**Candidate crystals of space group R3 that contain nitrogen for a prescribed formation energy**

We seek a crystal with a formation energy of -1.2448 eV/atom, within 0.0400 eV/atom, among 11 crystals of space group R3 that contain nitrogen. Each candidate is calculated in turn with PET-OMAD-S, using UPET. For each candidate, earlier calculations provide the volume per atom. They are summarised below.

| candidate | volume per atom (Å³) |
|---|---|
| AlGa5N6 | 11.228 |
| InBN2 | 12.194 |
| Zr3Si3N8 | 11.612 |
| AlGa7As6N2 | 17.937 |
| Zr3Sn3N8 | 15.340 |
| AlB5N6 | 6.575 |
| AlIn5N6 | 14.544 |
| Zr6CN3 | 14.271 |
| Zr3Ge3N8 | 12.419 |
| SrHfC3N6 | 15.929 |
| Al2Ga3InN6 | 11.673 |

Among crystals of space group R3 that contain nitrogen, the volume per atom and the formation energy mostly rise together, according to earlier results. The search uses this relation.

1. Zr3Ge3N8 is calculated first. The result is -0.7452 eV/atom.
2. This result is too high. A crystal with a smaller volume per atom is taken next. This is AlB5N6, with a volume per atom of 6.575 Å³, and it gives -1.2224 eV/atom.

It meets the target of -1.2448 eV/atom within the tolerance. The search ends after two runs.